The biaxial strain in the (11-20) plane at which V6BiSb (P-6m2) reaches a target volume per atom

We look for the biaxial strain in the (11-20) plane at which the volume per atom of V6BiSb (P-6m2) reaches 16.028 Å³ within 0.030 Å³, and answer this with PET-MAD-S 1.6 calculations in UPET 0.3.1. Only the settings 0, +1, +2 and +3 % are open to calculation.

Our first run uses 0 % and returns 15.908 Å³.

The current result is too low. It is known that stretching a crystal usually gives it more volume. The search accordingly steps to +1 %, where the value becomes 16.047 Å³.

This lies within the tolerance of the target, so the search ends.